The maximum zone-centre phonon frequency without LO shift of Bi2Te2S (single layer) is to be brought to 217.12 cm⁻¹, within 0.40 cm⁻¹, by adjusting the strain along a shortest lattice vector under uniaxial stress. Each run is a PET-OMat-S calculation in UPET. Runs can be performed only at 0, +1.2, +2.4 and +3.6 %.

The first calculation, at 0 %, yields 225.28 cm⁻¹.

At the extreme setting used first, the value was too high. This leaves only the settings on one side to be tried. The run at +2.4 % gives 219.40 cm⁻¹.

A straight line through the last two runs reaches the target at about +3.3 %. The nearest available setting, +3.6 %, gives 216.94 cm⁻¹.

That result lies within the tolerance, and the search is complete.

The complete sequence of runs is tabulated below.

```
strain (%)  max. phonon at Γ, no LO shift (cm⁻¹)
0                                         225.28
2.4                                       219.40
3.6                                       216.94
```